Goal: find, among 11 crystals that contain germanium, a crystal whose maximum zone-centre phonon frequency without LO shift is 412.25 cm⁻¹ within 10.00 cm⁻¹. Calculations use r2SCAN in the unnamed code, one candidate at a time. Volumes per atom for each candidate, from earlier calculations:

| candidate | volume per atom (Å³) |
|---|---|
| LaScGe (I4/mmm) | 25.915 |
| Ge7Sn (Pmm2) | 24.277 |
| GePb3O4 (I4mm) | 19.181 |
| La3ScGe3 (P-6m2) | 28.947 |
| PdGeAs (half-Heusler) | 18.604 |
| InAgGeSe4 (I-4) | 26.701 |
| K2Au2GeSe4 (Fddd) | 28.552 |
| Zr3Ge3N8 (R-3m) | 11.937 |
| SiGe (R-3m) | 21.388 |
| MgAg2GeSe4 (I-4) | 25.836 |
| Zn2GeO3 (P6_3mc) | 13.599 |

Among crystals that contain germanium, a larger volume per atom has mostly gone with a lower maximum zone-centre phonon frequency without LO shift in earlier results, so the choice is made with that in mind. A first calculation on GePb3O4 returns 519.11 cm⁻¹. The result lies above the target, so the search moves to a larger volume per atom. SiGe (R-3m), at 21.388 Å³, gives 489.48 cm⁻¹. The two most recent results, joined by a straight line, point to a volume per atom of roughly 27.141 Å³. InAgGeSe4, with 26.701 Å³, is the nearest remaining candidate, and its calculation gave 272.55 cm⁻¹. The linear estimate from the last two results is a volume per atom of about 23.279 Å³. Of the crystals left, Ge7Sn, at 24.277 Å³, is nearest, and it gives 283.62 cm⁻¹. All four runs are done, and the search stops without a crystal that meets the target of 412.25 cm⁻¹. By the rule we followed and the values in hand, the volume per atom should lie between 21.388 Å³ and 24.277 Å³. Among the candidates not yet tried, none lies there. Best so far: SiGe (R-3m), with 489.48 cm⁻¹.